The question is at which biaxial strain in the (001) plane the band gap of GaIn3N4 (Pm) reaches 0.367 eV, within 0.004 eV. This is answered by calculations with r2SCAN in VASP. Runs can only be performed at the following settings: -2, -1, 0, +1 and +2 %.

The initial run was done at +2 % and yields 0.204 eV.
+1 % was taken next, giving 0.306 eV. This follows because the first run, made at an extreme setting, was too low, so only settings on one side were left.
A linear estimate from the last two runs puts the target at about +0.4 %. The closest setting available, 0 %, was used and gives 0.347 eV.
The direction was correct but the step was too short. At -1 %, further along, 0.365 eV is obtained.
The target of 0.367 eV is thus met within tolerance, and the search stops here.